The volume per atom of SiGe (R3m) as a function of biaxial strain in the (11-20) plane: locating a target value

At which biaxial strain in the (11-20) plane does SiGe (R3m) reach a volume per atom of 20.993 Å³, within 0.050 Å³? We determine this by Tersoff calculations with LAMMPS. In this protocol, the allowed settings are fixed to -3, -2, -1 and 0 %. Intermediate settings cannot be run.

The first run, at −2 %, gives 20.657 Å³.

Known from physics: stretching a crystal usually gives it more volume. With the current value too low, the search moves to −1 % and obtains 20.966 Å³. Since this value is within the tolerance, we stop here, after two runs.